**Target electron affinity in films that contain selenium**

Search among 10 films that contain selenium for an electron affinity of 1.2 eV (tolerance 0.1 eV). Each candidate run separately, PBE+D3(BJ) in CP2K 2026.2.

From earlier calculations, mean nearest-neighbour distance is already available for each candidate:

```
candidate,crystal structure,film,mean nearest-neighbour distance (Å)
Rb2Se(111),antifluorite,18.4 Å,3.48
ZnCdSeS(11-20),R3m,6.1 Å,2.38
Ga2Se3(010),Cc,5.8 Å,2.38
RbLuSe2(11-20),R-3m,6.2 Å,2.90
CdSe(10-10),wurtzite,3.7 Å,2.61
AlAgSeS(010),Cc,12.5 Å,2.36
BiSb3Te4Se2(010),Cm,4.2 Å,2.74
LaBiSe2O(101),P4/nmm,7.9 Å,2.55
ZnCdTeSe(110),–,"9 Å, Se at the surface",2.55
Hg2TeSe(110),Pmc2_1,7.8 Å,2.68
```

Guide for the search: in earlier results for films that contain selenium, electron affinity mostly falls as mean nearest-neighbour distance rises, a larger mean nearest-neighbour distance going with a smaller electron affinity. First candidate: Hg2TeSe(110). Electron affinity: 4.4 eV. Above target, so larger mean nearest-neighbour distance next: Rb2Se(111), mean nearest-neighbour distance 3.48 Å, gives 1.2 eV. This is the crystal sought. Search closed.